Strain along [001] under uniaxial stress as a route to a target density in HfNbCr2Mo4 (P4/mmm)

The aim is to find the strain along [001] under uniaxial stress at which HfNbCr2Mo4 (P4/mmm) has a density of 10.56 g/cm³, within 0.01 g/cm³. Each run is a PBEsol calculation in Quantum ESPRESSO. Only -1, 0, +1 and +2 % are possible as settings for the runs.

Starting at +2 %, the calculation gives 10.41 g/cm³. So far the result is too low. It is known that stretching a crystal usually lowers its density. This points to +1 % as the next setting, which gives 10.46 g/cm³. A straight line through the last two runs reaches the target at about -1.0 %. The nearest available setting is -1 %, which gives 10.56 g/cm³. This meets the target. At -1 % the value is 10.56 g/cm³, close enough to 10.56 g/cm³. It took three runs.